At which share of Mg replaced by Hf does the transverse speed of sound of MgB2 (P6/mmm) hit 4.293 km/s, within 0.100 km/s? We find out by running PET-OMAD-S calculations in UPET. For this study, runs are limited to 0, 33.3, 66.7 and 100 %, with nothing in between.

First up is 0 %, giving 6.740 km/s.

Run one was already at the end of the range, and the value was too high. That leaves one direction to go, so the next run used 66.7 %. Result: 4.693 km/s.

Right direction, not enough distance. The next run is further on, at 100 %, and gives 4.279 km/s.

Close enough to the target of 4.293 km/s, so we are done after three runs.

An interpolation between the runs gives about 98.9 % as the setting for exactly 4.293 km/s.